There are 9 sheets that contain tantalum to choose from. The aim is a work function of 6.837 eV, within 0.030 eV. Candidates are calculated one after the other with PBE in GPAW. The mean nearest-neighbour distance of each candidate is known from earlier calculations. The values are listed below.

```
candidate,mean nearest-neighbour distance (Å)
TaNb2Se6,2.587
ZrTaMoSe6,2.606
TaO2,2.088
Ta4TeSe,2.820
TaNb2O6,2.010
TaNb2S6,2.458
Hf6Ta2TeSe14S,2.630
TaNb2Te6,2.787
TaBiTe2Se2,2.696
```

For sheets that contain tantalum, earlier results indicate that the mean nearest-neighbour distance and the work function tend to move in opposite directions. This informs which candidate to try.

We begin with ZrTaMoSe6. The result is 5.002 eV. Too low. We move to a smaller mean nearest-neighbour distance and select TaO2, with 2.088 Å. There the value is 6.844 eV. This crystal meets the requirement, and the search ends.